## Finding the strain along [1-100] under uniaxial stress that gives Tc (hcp) a set Fermi velocity

We want the strain along [1-100] under uniaxial stress at which the Fermi velocity of Tc (hcp) reaches 5.096 ×10⁵ m/s, within 0.020 ×10⁵ m/s. vdW-DF-cx calculations in Quantum ESPRESSO answer this. We restrict the search to the settings we can compute, which are -1.2, 0, +1.2 and +2.4 %.

We begin with 0 %. This gives 5.201 ×10⁵ m/s. The value is too high. One run does not show which way to go, so we try -1.2 %. It gives 5.255 ×10⁵ m/s. The linear estimate from the last two runs is about +2.3 %. The nearest setting we can use is +2.4 %. The result is 4.948 ×10⁵ m/s. We draw a straight line through the last two results. It hits the target near +0.7 %. We run at +1.2 %, the closest setting, and get 5.086 ×10⁵ m/s. This lies within the tolerance of the target, so the search ends.